### Screening crystals that contain ruthenium for a target density of states near the Fermi level

Which of 9 crystals that contain ruthenium has a density of states near the Fermi level of 0.5 states/eV per atom, within 0.1 states/eV per atom? We calculate the density of states near the Fermi level one candidate at a time with MS0 in VASP. We start from the mean nearest-neighbour distance of the candidates, as found in earlier calculations.

| candidate | mean nearest-neighbour distance (Å) |
|---|---|
| Ru3Mo (P6_3/mmc) | 2.671 |
| VRu (CsCl type) | 2.588 |
| Ru3W (P6_3/mmc) | 2.676 |
| NbRu3 (P6_3/mmc) | 2.697 |
| IrRu3 (P6_3/mmc) | 2.641 |
| TiRu (CsCl type) | 2.658 |
| HfRu2Si2 (I4/mmm) | 2.467 |
| RuMo (CsCl type) | 2.681 |
| Al2CuRu (Cmme) | 2.531 |

In earlier results for crystals that contain ruthenium, candidates with a larger mean nearest-neighbour distance were mostly those with a higher density of states near the Fermi level. This informs which one we try next.

Our first calculation, for RuMo, yields 1.3 states/eV per atom. The value is above the target. The next candidate should have a smaller mean nearest-neighbour distance. VRu has 2.588 Å, and it gives 1.5 states/eV per atom. For VRu, the value went the wrong way despite its mean nearest-neighbour distance, which shows that other factors matter too. The search goes on. To bring the value down, the search moves to a smaller mean nearest-neighbour distance and takes HfRu2Si2 (2.467 Å), which gives 0.3 states/eV per atom. The value is too low, and Al2CuRu, having a larger mean nearest-neighbour distance of 2.531 Å, is therefore examined. It gives 0.5 states/eV per atom. This crystal fits the search, and no further candidates need to be checked.